**Finding the biaxial strain in the (001) plane at which Ga3Sb2As (Imm2) reaches a target mean nearest-neighbour distance**

We determine at what biaxial strain in the (001) plane the mean nearest-neighbour distance of Ga3Sb2As (Imm2) comes to 2.5794 Å within a tolerance of 0.0010 Å. The calculations are carried out with MACE-MPA-0 in MACE 0.3.16. Runs are available at 0, +0.8, +1.6 and +2.4 % and at no other setting.

We begin at 0 %, where the calculation yields 2.5634 Å. As the current result is too low and stretching a crystal usually moves its atoms apart, the search continues on the side this indicates, with +0.8 %. That run gives 2.5700 Å. From a straight line through the last two points, the target should lie at about +1.94 %. The closest setting that can be used is +1.6 %, which yields 2.5765 Å. The change moved the value toward the target without reaching it. The next run is therefore made further on, at +2.4 %, and yields 2.5826 Å. The search ends without a setting that satisfies the tolerance. Settings +1.6 % and +2.4 % are neighbours and their results enclose the target of 2.5794 Å, yet both miss it by more than allowed. Interpolating linearly between them places the target near +1.98 %, while the closest actual result, 2.5765 Å, belongs to +1.6 %.